Among 11 crystals of space group R-3m, we look for a minimum direct gap of 0.367 eV, within 0.040 eV, by computing one candidate at a time with rVV10 in VASP 6.6.1. For each candidate, the formation energy is known from earlier calculations, as the following table shows.

```
candidate,formation energy (eV/atom)
HfSe2,-1.27
GeBiSbTe4,-0.15
PbI2,-0.98
Sc2GeTe4,-0.82
Sc2TeSe2,-1.45
Sc2SnTe4,-0.87
Sc2PbTe4,-0.90
ZrGeN2,-0.68
GeBi2Te4,-0.19
MgAl2Se4,-0.96
MgZn3O4,-1.83
```

The choice of candidates follows a trend seen in earlier results for crystals of space group R-3m. In these, a higher formation energy usually comes with a smaller minimum direct gap.

Our first calculation, for MgZn3O4, gives 1.332 eV. Since the result is too high, the next candidate has a higher formation energy. Sc2GeTe4 (-0.82 eV/atom) gives 1.045 eV. The value exceeds the target. We therefore choose GeBiSbTe4, whose formation energy is higher at -0.15 eV/atom, and obtain 0.378 eV. With this result inside the tolerance, the search identifies this crystal and concludes after three runs.